# A crystal with a set band gap among crystals that contain aluminium

Search among 13 crystals that contain aluminium for a band gap of 1.8 eV within 0.1 eV, calculating one candidate at a time with r2SCAN+rVV10 in VASP 6.6.1. Before these runs, each structure was relaxed with PBEsol.

The candidates, with mean atomic mass as already known:

```
candidate   structure  mean atomic mass (u)
AlIn2Sb2As       Imm2                  95.8
GaAl3N4         P-43m                  25.8
Al5CuAu4        P-6m2                  98.6
AlNi2AuSb2        R3m                  97.5
AlCoCuAg        I-4m2                  64.3
Sc2AlGaN4          Cm                  30.3
AlGaIn2Sb4        I-4                 101.7
AlGa2AsP2        P3m1                  50.5
AlGa2InAs4      P-42m                  72.6
Al4Ni3Pt           R3                  59.9
TaNbAl6          C2/m                  54.5
ScAlB2N4         P3m1                  18.7
Y2MgAlIr2        Pmma                 102.3
```

For crystals that contain aluminium, earlier results link a higher mean atomic mass mostly to a smaller band gap, which guides the next choice.

Start with AlGa2InAs4. Its band gap is 0.9 eV. That is too low, so the next candidate has a lower mean atomic mass: AlGa2AsP2, with 50.5 u. It gives 1.7 eV. That meets the target. The search ends with this crystal after two runs.